The shear strain between [010] and [001] giving Ga3Sb2As (Imm2) a minimum direct gap of 0.596 eV (within 0.005 eV) is sought. Each run uses LAK in VASP. Crystal structures were relaxed with r2SCAN before these calculations. Runs are available only at 0, +1.8, +3.6 and +5.4 %.

Run 1, at 0 %: 0.616 eV. Result of the first run is above the target. That run already sat at the limit of the range, so the search can only move one way. +3.6 % gives 0.594 eV. That meets the tolerance. No further runs needed. For reference: 0.596 eV exactly at about +3.27 % (interpolated).